## Screening crystals of space group P4/mmm that contain platinum by maximum atomic spin moment

Among 13 crystals of space group P4/mmm that contain platinum, we want one whose maximum atomic spin moment is 3.31 μB, within 0.10 μB. The maximum atomic spin moment comes from LAK calculations in VASP, one crystal at a time. The crystal structures were relaxed beforehand with another method, PBEsol. Earlier calculations provide one more number per candidate, the density of states near the Fermi level. See the table.

```
candidate  DOS within 0.2 eV of the Fermi level (states/eV per atom)
Fe4Co3Pt                                                        0.39
CoNi6Pt                                                         0.93
Mn2Co5Pt                                                        0.67
MnFePt6                                                         0.45
FeNi6Pt                                                         0.86
Ni5Pd2Pt                                                        1.04
MnNi3Pt2                                                        0.60
Mn2Ni5Pt                                                        0.39
MnNi6Pt                                                         0.88
FePt                                                            0.54
MnCo3Pt2                                                        0.70
ZnNiPt2                                                         0.50
Ni6PdPt                                                         1.10
```

For crystals of space group P4/mmm that contain platinum, earlier results show that a higher density of states near the Fermi level mostly goes with a smaller maximum atomic spin moment. We use this to pick the next candidate.

First we calculate Ni6PdPt. Its maximum atomic spin moment is 0.94 μB.

Too low. We move to a lower density of states near the Fermi level and choose MnNi3Pt2, whose density of states near the Fermi level is 0.60 states/eV per atom. The result is 3.70 μB.

The linear estimate for the density of states near the Fermi level is about 0.67 states/eV per atom. No crystal left matches it exactly. Mn2Co5Pt comes closest with 0.67 states/eV per atom and gives 3.33 μB.

This is the crystal we were looking for.